I now ask what strain along [100] under uniaxial stress brings the volume per atom of Ga2O3 (C2/m) to 11.097 Å³, allowing a tolerance of 0.010 Å³. To find out, I carried out a series of PET-OMat-S calculations in UPET. Calculations are available only at the following settings: 0, +1.5, +3 and +4.5 %.

The first run, at +3 %, gives 11.133 Å³. It is known that stretching a crystal usually gives it more volume. With the current value too high, this points me towards +1.5 %, where the result is 11.064 Å³. Since the results for +1.5 % and +3 % enclose the target of 11.097 Å³ and no setting lies between these two, the search cannot go further, although neither result is within the tolerance. A linear estimate puts the target at about +2.2 %. The best available setting is +1.5 %, with 11.064 Å³.